Among 13 crystals that contain indium, which one comes to a maximum zone-centre phonon frequency without LO shift of 552 cm⁻¹, within 10 cm⁻¹? To find out, r2SCAN+D4 calculations are run in the unnamed plane-wave code, one crystal at a time.

From previous calculations, the mean nearest-neighbour distances of the candidates are:

| candidate | structure | mean nearest-neighbour distance (Å) |
|---|---|---|
| GaInSeS | P3m1 | 2.493 |
| InCuSe2 | P6_3/mmc | 2.364 |
| GaIn2Sb2P | P3m1 | 2.609 |
| Mg2InAgS4 | I-42m | 2.460 |
| Be2InCuS4 | I-42m | 2.197 |
| In3AsP2 | I-4m2 | 2.569 |
| MgGaInO4 | Imma | 2.015 |
| In2Te5 | I4/m | 2.858 |
| In2AsP | I-42d | 2.574 |
| InAg3 | Cu3Au type | 2.947 |
| KMg2InS4 | I-42m | 2.531 |
| In2TeSe | R3m | 2.744 |
| Ga3InAs4 | P-43m | 2.478 |

Among crystals that contain indium, a larger mean nearest-neighbour distance has mostly gone with a lower maximum zone-centre phonon frequency without LO shift in earlier results. The search uses this to pick candidates.

First calculated: GaIn2Sb2P, giving 308 cm⁻¹.

The value falls short, so the next choice is Be2InCuS4, with a smaller mean nearest-neighbour distance of 2.197 Å. It comes out at 554 cm⁻¹.

The result is within the tolerance. This is the crystal we were searching for.